In this part we want to find which of 15 films that contain nitrogen has a work function of 4.639 eV, within 0.100 eV. The work function is calculated for one candidate at a time with PBE in VASP.

Here are the mean nearest-neighbour distances of all the candidates, as found in earlier calculations.

| candidate | crystal structure | film | mean nearest-neighbour distance (Å) |
|---|---|---|---|
| GaInN2(11-20) | R-3m | 9.5 Å | 2.04 |
| NbN(11-20) | WC type | 8.9 Å | 2.16 |
| NbMoCN(11-20) | P3m1 | 5.9 Å | 2.07 |
| ZrHfN2(110) | P4/mmm | 6.8 Å | 2.22 |
| TaW2CN2(010) | Amm2 | 4.4 Å | 2.09 |
| FeN(110) | zinc blende | 10.5 Å | 1.80 |
| HfTiN2(100) | P4/nmm | 7.8 Å | 2.09 |
| HfN(110) | rock salt | 19.3 Å | 2.23 |
| Al2PN(10-10) | R-3m | 5.5 Å | 1.96 |
| HfNbN2(11-20) | P-6m2 | 6.1 Å | 2.10 |
| VN(10-10) | NiAs type | 7.1 Å | 2.01 |
| Ga5As3N2(110) | – | 10 Å, N at the surface | 2.21 |
| Zr2HfN3(001) | I4/mmm | 20.6 Å | 2.25 |
| Zr5HfN6(100) | C2/m | 20.7 Å | 2.26 |
| InBPN(11-20) | R3m | 5.1 Å | 1.75 |

Our choice was guided by earlier results for films that contain nitrogen, where those with a larger mean nearest-neighbour distance mostly have a smaller work function.

The first candidate is FeN(110), and its work function comes out as 4.985 eV. Since this is too high, the next candidate should have a larger mean nearest-neighbour distance. We chose Al2PN(10-10) (1.96 Å) and got 4.662 eV. Since this is within the tolerance of the target, we can stop here.